# The search for a specified estimated Vickers hardness among crystals of space group I-42m

Among 10 crystals of space group I-42m, we seek one with an estimated Vickers hardness of 5.3 GPa (within 0.2 GPa). Candidates are calculated singly, with PBEsol in VASP 6.6.1, until one meets this. Earlier calculations give the bulk modulus for every candidate, as set out in the following table.

| candidate | bulk modulus (GPa) |
|---|---|
| Si7Ge | 90.8 |
| Al4SbAs3 | 66.7 |
| Al4Sb2AsP | 64.4 |
| Al3InP4 | 81.8 |
| Si7C | 113.8 |
| Ga4SbAs3 | 64.2 |
| Al3GaSb4 | 53.3 |
| In4SbP3 | 59.2 |
| AlIn3Sb4 | 45.0 |
| AlIn3As4 | 59.7 |

The choice is guided by earlier results for crystals of space group I-42m, in which those with a higher bulk modulus mostly have a higher estimated Vickers hardness as well. For the first candidate, AlIn3As4, the estimated Vickers hardness comes out at 4.5 GPa. That is too low, so the next candidate is a crystal with a higher bulk modulus: Al4Sb2AsP, whose bulk modulus is 64.4 GPa. It gives 5.2 GPa. This crystal is therefore the one we were looking for, and no further candidates need checking.